The lattice parameter a of Th2Zn (I4/mcm) is calculated at several values of share of Th replaced by La with r2SCAN in the unnamed plane-wave code, until it reaches 7.93 Å to within 0.03 Å. Calculations are available only at 0, 25, 50, 75 and 100 %.

At 25 %, the first calculation gives 7.73 Å. The value is below the target. One run alone does not indicate the direction, so a second is made at 75 %, giving 8.08 Å.

A linear estimate from the last two runs puts the target at roughly 54 %. The closest setting available is 50 %, and it gives 7.91 Å. This lies within the tolerance, so the search ends here.